For Cd2TeS (R3m), find the pressure at which the lattice parameter a comes to 4.3722 Å within 0.0020 Å. Each run is a calculation with optB88-vdW in VASP. Runs can be done only at 0, 0.5, 1 and 1.5 GPa.

To begin, 0.5 GPa is tried, giving 4.4026 Å. Here the value is too high. It is known that pressure usually shortens the lattice parameters, so 1 GPa is chosen next. The run gives 4.3872 Å. A straight line through the last two runs reaches the target at about 1.49 GPa. The nearest available setting is 1.5 GPa, which gives 4.3721 Å. That result is close enough to the target of 4.3722 Å, and the search stops after three runs.

All runs described above are listed below in the order in which they were made.

```
pressure (GPa)   a (Å)
0.5             4.4026
1               4.3872
1.5             4.3721
```